# Search over biaxial strain in the (0001) plane for a set maximum zone-centre phonon frequency without LO shift in CdS (wurtzite)

For CdS (wurtzite), the biaxial strain in the (0001) plane is varied until the maximum zone-centre phonon frequency without LO shift comes within 0.70 cm⁻¹ of 289.67 cm⁻¹. All runs use PBE in VASP. Only -2.4, -1.6, -0.8 and 0 % can be used as settings.

At -0.8 %, the first result is 284.18 cm⁻¹. This falls short of the target. To learn which way the value moves, the next run is at 0 %. The result is 281.14 cm⁻¹.

A straight line through the last two runs reaches the target at about -2.24 %. The nearest available setting is -2.4 %. It gives 291.36 cm⁻¹. The target lies between the results at -2.4 % and -0.8 %. The next run is at -1.6 %, between the two. It gives 287.69 cm⁻¹. The search ends without a match. The target of 289.67 cm⁻¹ falls between the results for the neighbouring settings -2.4 % and -1.6 %. Neither result is within the tolerance. The best is -2.4 %, with 291.36 cm⁻¹. A straight line between them would reach the target at about -2.03 %.